Using PBE in VASP, I calculated the ionisation energy for one candidate at a time, to find which of 11 films that contain mercury reaches 5.304 eV within 0.020 eV.

From earlier calculations, the band gap of every candidate is already known. The values are as follows.

| candidate | crystal structure | film | band gap (eV) |
|---|---|---|---|
| HgSnCO(11-20) | R3m | 14.5 Å | 0.225 |
| Cu2HgI4(101) | I-42m | 16.7 Å | 0.821 |
| Mg2CdHgTe4(010) | Cm | 9.3 Å | 1.578 |
| Hg5Te3Se2(100) | Imm2 | 4.6 Å | 1.200 |
| MgHg2Te2Se(100) | I-4m2 | 9.2 Å | 0.856 |
| CdHgAsI(11-20) | R3m | 9.2 Å | 1.162 |
| CdHgS2(11-20) | R3m | 6.3 Å | 1.296 |
| Cd2HgSeS2(11-20) | P3m1 | 8.6 Å | 1.208 |
| Mg2Zn2HgTe5(11-20) | R3m | 9.1 Å | 1.504 |
| Cd2Hg2SeS3(11-20) | P3m1 | 4.3 Å | 1.788 |
| ZnHgTeS(11-20) | R3m | 4.3 Å | 1.650 |

The search was guided by a trend seen in earlier results for films that contain mercury, namely that a larger band gap mostly comes with a higher ionisation energy. For ZnHgTeS(11-20), the first candidate, the result was 5.551 eV. This value is too high. A smaller band gap was called for, so I chose CdHgAsI(11-20), at 1.162 eV, which gave 5.294 eV. This crystal is therefore the one sought, found after two runs.